Minimum direct gap of MgCd2S3 (P3m1) as a function of biaxial strain in the (0001) plane

We sought the biaxial strain in the (0001) plane at which the minimum direct gap of MgCd2S3 (P3m1) reaches 1.14 eV within 0.01 eV, using LDA calculations in GPAW. Structural relaxation had been carried out beforehand using PBEsol. Calculations are available only at the following settings: 0, +1.2, +2.4 and +3.6 %.

The search started at +1.2 % with a result of 1.34 eV. This is too high, and since the direction of change is not yet known, a second run was made at +3.6 %. It gives 1.15 eV. With the target of 1.14 eV reproduced within the tolerance, the search is complete.